Question for this entry: which of the 10 crystals of space group Fm-3m reaches a minimum direct gap of 2.325 eV (within 0.100 eV)? Each candidate gets its own PBE+rVV10L calculation in VASP 6.6.1. I used structures relaxed beforehand with r2SCAN.

Known beforehand for all candidates: the mean atomic mass, as follows.

| candidate | mean atomic mass (u) |
|---|---|
| K2SnBr6 | 75.1 |
| Sr2ZrHfO6 | 54.1 |
| Ba2ZrHfO6 | 64.0 |
| Sr2HfGeO6 | 52.2 |
| Ag2SnBr6 | 90.4 |
| Sr2HfPbO6 | 65.7 |
| Ca2ZrHfO6 | 44.6 |
| Sr2HfSnO6 | 56.8 |
| ZrHfPb2O6 | 78.0 |
| K2NaAsCl6 | 38.9 |

Previous results for crystals of space group Fm-3m link a higher mean atomic mass with a smaller minimum direct gap in most cases, and I choose the next candidate with that in mind.

I started with Sr2HfGeO6 and got 4.571 eV. To bring the value down I chose ZrHfPb2O6, whose mean atomic mass of 78.0 u is higher. Its result is 2.389 eV. This is within tolerance, so the search ends here after two runs.